### The volume per atom of TaVSe4 (Cmmm) as a function of strain along [001] under uniaxial stress

Calculations with CHGNet 0.3.0 in the chgnet package were used to determine the strain along [001] under uniaxial stress for which TaVSe4 (Cmmm) reaches a volume per atom of 22.80 Å³, within 0.02 Å³. The available runs are restricted to -1.5, -0.75, 0, +0.75 and +1.5 %, and intermediate settings were not computed.

The first run, at 0 %, gives 22.91 Å³.
So far the result is too high. Because stretching a crystal usually gives it more volume, the search continued with −0.75 % and obtained 22.80 Å³.
This lies within the tolerance around the target of 22.80 Å³, so the search ends after two runs.